## Band gap of Sb4Te5Se (single layer) as a function of biaxial strain in its plane

The task: find the biaxial strain in its plane at which the band gap of Sb4Te5Se (single layer) comes to 1.292 eV, within 0.010 eV. The runs use PBE0@PBE in GPAW 26.7.0. Each crystal structure was first relaxed with PBE, then used in these calculations. For this search, the available settings are 0, +0.5, +1 and +2 %. Values in between cannot be calculated.

First try: +1 %. This gives 1.394 eV. That is too high. One run does not show which way to go. So a second run follows at +0.5 %. It gives 1.443 eV. Draw a straight line through the last two results. It hits the target at about +2.04 %. We run the nearest setting, +2 %, and get 1.298 eV. Close enough. The target of 1.292 eV is reached, and the search ends after three runs.